We search 8 films with (001) faces that contain copper for a density of states near the Fermi level of 0.97 states/eV per atom, allowing 0.02 states/eV per atom. One candidate at a time is calculated with optB88-vdW in SIESTA. The mean nearest-neighbour distance of every candidate is already known from earlier calculations. The table lists these values.

```
candidate,film,mean nearest-neighbour distance (Å)
TiCuSi(001),"9 Å, Si at the surface",2.56
TiCuRu(001),"9 Å, Ru at the surface",2.51
Cu2Sb(001),"12 Å, Sb at the surface",2.62
TiCu2(001),"9 Å, Cu at the surface",2.56
TiCoCu(001),"9 Å, Co at the surface",2.39
Cu4SnSb(001),"12 Å, Sn at the surface",2.62
Cu4PbSb(001),"12 Å, Pb at the surface",2.62
Cu4SbAs(001),"12 Å, As at the surface",2.58
```

Earlier results hold a useful trend for films with (001) faces that contain copper. Their densities of states near the Fermi level mostly fall as their mean nearest-neighbour distances rise, so a larger mean nearest-neighbour distance points to a lower density of states near the Fermi level, and this guides the choice. The calculation for TiCuRu(001), the first candidate, gives 0.84 states/eV per atom. This is too low, so the next candidate has a smaller mean nearest-neighbour distance: TiCoCu(001), at 2.39 Å. It gives 0.97 states/eV per atom. Its value matches the target of 0.97 states/eV per atom within the tolerance, so this is the crystal we were looking for.